## On the choice of pressure that gives Si2Ge3Sn3 (P3m1) a desired mean nearest-neighbour distance

We ask what pressure brings the mean nearest-neighbour distance of Si2Ge3Sn3 (P3m1) to 2.52 Å, allowing a deviation of 0.01 Å. The answer is sought through calculations with PBE in VASP. The search is confined to the settings 0, 1.5, 3 and 6 GPa, since these are the only ones at which a run can be made.

The first run, at 0 GPa, gives 2.56 Å. It is known that pressure usually brings the atoms closer together. With the current value too high, this fixes the side on which the search must continue, and the run with 1.5 GPa returned 2.54 Å. Taking the last two results as lying on a straight line gives an estimate of about 3.0 GPa for the target. The closest setting available is 3 GPa, where the calculation gives 2.52 Å. The value is within the tolerance, so the search stops at this point.

A complete record of the runs, listed in the order of their execution, is given in the table below.

| pressure (GPa) | mean nearest-neighbour distance (Å) |
|---|---|
| 0 | 2.56 |
| 1.5 | 2.54 |
| 3 | 2.52 |